Calculations with r2SCAN in VASP 6.6.1 are used to find the pressure at which Ba2ZrTiO6 (Fm-3m) has a mean nearest-neighbour distance of 2.174 Å, to within 0.002 Å. At settings other than 0, 2.5, 5, 7.5 and 10 GPa, no runs could be done.

A first run at 7.5 GPa results in 2.154 Å.

Up to this point the value was too low. It is known that pressure usually brings the atoms closer together, so the search moved to 5 GPa and obtained 2.163 Å.

From a straight line through the last two runs, the target should be reached near 1.9 GPa. The run at 2.5 GPa, the nearest available setting, gives 2.173 Å.

The difference from the target is within the tolerance, and the search was complete after three runs.